Among 9 crystals with the rock-salt structure, a crystal with a Fermi velocity of 8.49 ×10⁵ m/s, within 0.30 ×10⁵ m/s, is sought. Candidates are calculated one after the other with PBEsol in SIESTA.

Values of mean nearest-neighbour distance from earlier calculations are given below for each candidate.

| candidate | mean nearest-neighbour distance (Å) |
|---|---|
| GaSb | 2.868 |
| CuO | 2.088 |
| HgO | 2.417 |
| GaP | 2.560 |
| AsTe | 2.955 |
| GaBi | 2.962 |
| NiSb | 2.606 |
| GaAs | 2.672 |
| YTe | 3.046 |

In choosing candidates, use is made of earlier results for crystals with the rock-salt structure, in which a higher Fermi velocity was mostly found where the mean nearest-neighbour distance was larger. A first calculation was made for HgO, giving 3.11 ×10⁵ m/s. To bring the result up, a candidate with a larger mean nearest-neighbour distance is needed. The next calculation is for GaSb, with a mean nearest-neighbour distance of 2.868 Å, and gives 11.65 ×10⁵ m/s. A linear estimate from the last two results places the target near a mean nearest-neighbour distance of 2.701 Å. The closest remaining candidate is GaAs, at 2.672 Å, for which 9.56 ×10⁵ m/s was obtained. The linear estimate based on the last two results is a mean nearest-neighbour distance of about 2.572 Å. Since GaP, with 2.560 Å, comes nearest among the remaining candidates, it was chosen, and 8.52 ×10⁵ m/s was found. With this result, the crystal sought is identified, and the search is stopped.